# The density of BN (wurtzite) as a function of share of N replaced by P: locating a target value

At what share of N replaced by P does the density of BN (wurtzite) reach 3.157 g/cm³, to within 0.020 g/cm³? We answer this with GFN1-xTB calculations in tblite. Calculations are available only at 0, 37.5, 50, 75 and 100 %, so the answer has to be one of these settings.

Starting at 0 %, we find 3.488 g/cm³. The first run used a setting at the end of the available range, and its result was too high. Only settings on one side therefore remain, and the next to try is 50 %, which gives 3.144 g/cm³. That settles it: 50 % gives 3.144 g/cm³, close enough to 3.157 g/cm³.